The question is at which biaxial strain in the (100) plane the density of MnCuSb (I-4m2) reaches 6.91 g/cm³, within 0.01 g/cm³. We answer it with PBE calculations in the unnamed plane-wave code. Any run has to use one of -1, 0, +1 and +2 %. Settings in between are not available.

Run one, at -1 %: 7.15 g/cm³. The value so far is too high. Since stretching a crystal usually lowers its density, the next setting to try is 0 %, and it gives 7.07 g/cm³. A straight line through the last two runs reaches the target at about +2.0 %. The nearest available setting is +2 %, and it gives 6.91 g/cm³. That is within the tolerance, so the search stops here.